### Finding the strain along [100] under uniaxial stress that gives Pb2O3 (Cmcm) its wanted band gap

This search asks at which strain along [100] under uniaxial stress Pb2O3 (Cmcm) reaches a band gap of 1.018 eV, within 0.010 eV. Quantum ESPRESSO with PBEsol supplies the values. The available runs use -2, -1, 0, +1 and +2 %, and nothing lies in between.

The first run, at 0 %, gives 0.901 eV. We need a second point, because the value is too low and one run does not show the way. At -1 % we get 0.958 eV. A straight line through the last two runs reaches the target at about -2.1 %. The nearest available setting is -2 %, and it gives 1.014 eV. That is close enough to the target of 1.018 eV, and the search ends here.